### Finding a given ionisation energy among films that contain gallium

This entry searches 12 films that contain gallium for one whose ionisation energy is 5.44 eV to within 0.05 eV. Candidates are calculated one after another with LDA, using VASP. The table below lists the band gap for each candidate, taken from earlier calculations.

| candidate | crystal structure | film | band gap (eV) |
|---|---|---|---|
| GaAlP2(11-20) | P3m1 | 5.7 Å | 1.071 |
| GaIn2P3(100) | Imm2 | 4.0 Å | 1.648 |
| Sc3Ga2N5(100) | C2/m | 13.9 Å | 0.950 |
| GaInO3(0001) | R-3 | 14.0 Å | 1.831 |
| Al3GaSbAs3(010) | Cm | 10.2 Å | 0.574 |
| GaInSbAs(11-20) | R3m | 4.3 Å | 1.291 |
| Ga2S3(100) | Imm2 | 9.1 Å | 1.866 |
| Ga3InO6(100) | – | 12 Å, In at the surface | 2.242 |
| Ga2AsP(11-20) | R3m | 3.9 Å | 1.565 |
| GaInAsP(11-20) | R3m | 4.0 Å | 1.594 |
| ScAl2GaN4(110) | – | 8 Å, Ga at the surface | 1.187 |
| AlGaInAs3(11-20) | – | 8 Å, As at the surface | 1.001 |

For films that contain gallium, earlier calculations indicate that where the band gap is larger, the ionisation energy is mostly higher as well. This trend steers the search. The calculation for Ga2S3(100), the first candidate, yields an ionisation energy of 6.16 eV. Since the result lies above the target, the next candidate should have a smaller band gap. The crystal GaInSbAs(11-20), with 1.291 eV, gives 5.22 eV. A straight line through the last two results puts the target at a band gap of about 1.426 eV. Of the candidates left, Ga2AsP(11-20) comes nearest, at 1.565 eV, and gives 5.54 eV. The search ends here without a match. Taken together, the results so far and the rule that guided the search place the band gap of the wanted crystal between 1.291 eV and 1.565 eV, yet none of the untried candidates falls in that range. The closest value found was that of Ga2AsP(11-20), at 5.54 eV.